### Finding the biaxial strain in the (100) plane that gives GaInSbAs (Pmm2) a chosen density

Using PBEsol in VASP, we search for the biaxial strain in the (100) plane at which the density of GaInSbAs (Pmm2) equals 5.648 g/cm³, give or take 0.020 g/cm³. Calculations are available only at -2.4, -1.2, 0, +1.2 and +2.4 %, so the answer has to be one of these settings.

The first run, at 0 %, gives 5.574 g/cm³. -1.2 % is the next choice: the value is too low, and stretching a crystal usually lowers its density. It yields 5.662 g/cm³. The result is therefore acceptable and no further runs are needed. If we interpolate between the runs, we find that precisely 5.648 g/cm³ corresponds to about -1.01 %.